We search 9 crystals of space group P6_3/mmc for a volume per atom of 5.40 Å³, allowing 0.50 Å³. One candidate at a time is calculated with BLYP+D3(BJ) in VASP.

The table below lists the mean atomic mass of every candidate, known beforehand.

```
candidate,mean atomic mass (u)
Cu,64
Mg,24
C,12
BN,12
MgO,20
MoS2,53
ScTe,86
Fe2Ge,61
SrO,52
```

The choice of candidate rests on a trend from earlier results for crystals of space group P6_3/mmc. Those with a higher mean atomic mass mostly show a larger volume per atom.

The first candidate is Fe2Ge, with a volume per atom of 11.98 Å³. This is too high, so the next candidate has a lower mean atomic mass: Mg, at 24 u. It gives 20.62 Å³. The step to Mg went the wrong way, contrary to the rule of thumb. The mean atomic mass is only part of the picture. We need a lower value, so we choose C with its lower mean atomic mass of 12 u. It gives 5.69 Å³. That meets the tolerance. The search ends here after three runs.